Calculations with PBEsol in VASP, made for one candidate at a time, are used to identify which of 13 crystals of space group Cmmm has a formation energy of −0.7857 eV/atom, within 0.1000 eV/atom.

The following table lists the mean nearest-neighbour distance of each candidate, known from earlier calculations.

```
candidate    mean nearest-neighbour distance (Å)
TiPt2                                      2.717
TiTaSe4                                    2.498
Ca4TiRuO8                                  2.013
Hf2TiVN4                                   2.171
MgCdF4                                     2.035
CaZnCu4                                    2.561
MnFe2Ni2Pt3                                2.588
Hf2TiNbN4                                  2.178
Hf2TiTaN4                                  2.191
La4NiCuO8                                  2.172
Ba3Zr2HfO9                                 2.257
K2YTe2F                                    2.808
ZrHfCo4Si4                                 2.346
```

Guided by earlier results for crystals of space group Cmmm, in which a larger mean nearest-neighbour distance mostly came with a higher formation energy, the search picks its candidates accordingly.

The search starts with Hf2TiVN4, whose formation energy is found to be −1.7326 eV/atom. Because the last result is too low, ZrHfCo4Si4 is chosen next for its larger mean nearest-neighbour distance, 2.346 Å. It yields −0.8656 eV/atom. That crystal meets the target of −0.7857 eV/atom, and the search stops here.